**Results of the volume per atom search over crystals of three elements**

The question was which of 12 crystals of three elements has a volume per atom of 26.0 Å³, within 0.6 Å³. I calculated the volume per atom one candidate at a time with PBEsol in GPAW.

Each candidate's mean atomic mass was known in advance:

```
candidate,structure,mean atomic mass (u)
Tl5CuSe8,P-42m,122.7
CaInAs,P6_3/mmc,76.6
GaIn2As3,Imm2,87.4
MgSnN2,R3m,42.8
Ag2BrCl,Amm2,82.8
Na4H3F,Pm-3m,14.2
Al2AsP,P4/mmm,40.0
ZrGeO4,P-4m2,38.0
TiSiO4,I-4m2,23.3
AlGa3Ru2,C2,73.0
TiGeC2,P6_3mc,36.1
Mg2AsCl,R3m,39.7
```

For crystals of three elements, previous results suggest that the mean atomic mass and the volume per atom mostly rise together. Candidates with a higher mean atomic mass should therefore have a larger volume per atom, and I chose on that basis.

I started with TiSiO4, which gave 10.1 Å³.

Since the result was too low, I moved to a crystal with a higher mean atomic mass, GaIn2As3 (87.4 u), and got 26.3 Å³.

That puts it within the tolerance, so I stopped the search with this crystal.